At which biaxial strain in the (001) plane does the mean nearest-neighbour distance of ScIn3N4 (Pm-3m) come to 2.240 Å, within 0.005 Å? We answered this with SCAN calculations in VASP. Only -4.5, -3, -1.5 and 0 % are available as settings for the runs.

A first calculation at 0 % yields 2.309 Å. The current result is too high. Because stretching a crystal usually moves its atoms apart, the search moved to -3 %, which gave 2.240 Å. The result is close enough to 2.240 Å, so no further runs were needed.